I want the volume per atom of HfNb2Pb3O9 (Cmmm) to come to 13.429 Å³, within 0.020 Å³, and I search for the biaxial strain in the (001) plane that achieves this with PBEsol calculations in Quantum ESPRESSO 7.5. You can choose among -1, -0.5, 0, +0.5 and +1 %, since these are the settings at which runs can be done.

Starting at +1 %, I obtain 13.607 Å³. With the value too high, I look at what we know: stretching a crystal usually gives it more volume. This points me to +0.5 %, and that run gives 13.512 Å³. By a straight line through the two most recent points, the target lies at about +0.06 %. At 0 %, the closest setting I can use, I get 13.418 Å³. This is close enough. The answer is 0 %, with 13.418 Å³.